The aim is to find the biaxial strain in the (001) plane at which Cs2Sn2Br3Cl3 (Pmm2) has a density of 3.70 g/cm³, within 0.01 g/cm³. The runs were made with r2SCAN in the unnamed code. For this question the available settings are -2.4, -1.2, 0, +1.2 and +2.4 %. No other values can be computed.

A first run is made at 0 %. It gives 3.74 g/cm³. Here the value is too high, and stretching a crystal usually lowers its density. This points to +2.4 % as the next setting, which yields 3.65 g/cm³.

Following a straight line through the last two runs, the target lies near +1.1 %. The next run uses +1.2 %, the nearest setting, and gives 3.70 g/cm³. The result lies within the tolerance, and the search stops here.